Among 10 oxygen interstitials in crystals that contain tellurium, one with a defect formation energy of -0.4 eV within 0.1 eV is sought. Candidates are calculated one after another using PBEsol in VASP.

The maximum shift of a host atom of every candidate is known from earlier calculations and is given in the following table.

\begin{tabular}{lrrr}
\hline
candidate & crystal structure & defect & max. shift of a host atom (Å) \\
\hline
Zn2TeSe & Cm & O interstitial, −1.5\% biaxial strain in the (11-20) plane, cell of 33 atoms & 0.538 \\
MgZn2Te3 & P3m1 & O interstitial, cell of 25 atoms & 1.479 \\
RuTe2 & Pa-3 & O interstitial, cell of 25 atoms & 0.595 \\
MgHgTeSe & P3m1 & O interstitial, cell of 37 atoms & 1.027 \\
MgTe & wurtzite & O interstitial, cell of 37 atoms & 0.924 \\
PbTe & rock salt & O interstitial, cell of 33 atoms & 0.688 \\
MgHg2Te3 & P3m1 & O interstitial, cell of 25 atoms & 0.923 \\
InTe & rock salt & O interstitial, cell of 33 atoms & 0.576 \\
Ni3TeO6 & R3 & O interstitial, cell of 41 atoms & 0.729 \\
PdTe2 & CdI2 type & O interstitial, cell of 28 atoms & 0.392 \\
\hline
\end{tabular}

For oxygen interstitials in crystals that contain tellurium, previous results show a lower defect formation energy in most cases where the maximum shift of a host atom is larger. This relation directs the search.

The first candidate is the O interstitial in Ni3TeO6, with a defect formation energy of 2.4 eV.

The value lies above the target. The search therefore moves to the O interstitial in MgZn2Te3, with a larger maximum shift of a host atom of 1.479 Å, and obtains -1.6 eV.

The value lies below the target. The search therefore moves to the O interstitial in MgHgTeSe, with a smaller maximum shift of a host atom of 1.027 Å, and obtains -1.5 eV.

As the result falls short of the target, the next candidate has a smaller maximum shift of a host atom. This is the O interstitial in MgHg2Te3, at 0.923 Å, which gives -1.4 eV.

The search ended without a match. The results so far and the rule that guided the search place the wanted crystal at a maximum shift of a host atom between 0.729 Å and 0.923 Å, but none of the untried candidates lies in that range. The closest result was that of the O interstitial in MgHg2Te3, at -1.4 eV.